This search covers 11 crystals that contain molybdenum. The target formation energy is -0.9500 eV/atom, with a tolerance of 0.0100 eV/atom. One candidate at a time is calculated with MACE-MPA-0+D3(BJ), using MACE. For each candidate, earlier calculations provide the mean nearest-neighbour distance. The table collects these values.

| candidate | structure | mean nearest-neighbour distance (Å) |
|---|---|---|
| WMo3SeS7 | Cm | 2.41 |
| WMoTe4 | Cm | 2.71 |
| Mo2SeS3 | Pmc2_1 | 2.43 |
| W2MoS6 | Cm | 2.41 |
| WMo2Se6 | Cm | 2.53 |
| WMoSe4 | Pmma | 2.53 |
| WMo3Se4S4 | R3m | 2.45 |
| Mo3SeS5 | Cm | 2.42 |
| WMoS4 | P-6m2 | 2.41 |
| Mo3Se2S4 | Cm | 2.43 |
| MoS2 | P6_3/mmc | 2.41 |

We use a rule from earlier results for crystals that contain molybdenum. In these crystals, the formation energy mostly rises with the mean nearest-neighbour distance. So a larger mean nearest-neighbour distance points to a higher formation energy. The first candidate is WMoTe4. Its formation energy comes out at -0.1755 eV/atom. This result is too high. A crystal with a smaller mean nearest-neighbour distance is tried next. That is W2MoS6, with a mean nearest-neighbour distance of 2.41 Å. It gives -0.9709 eV/atom. A linear estimate suggests a mean nearest-neighbour distance of about 2.42 Å. No remaining candidate is closer to this than Mo3SeS5, at 2.42 Å. The calculation gives -0.9451 eV/atom. The search is complete. Mo3SeS5 reaches -0.9451 eV/atom, within the tolerance.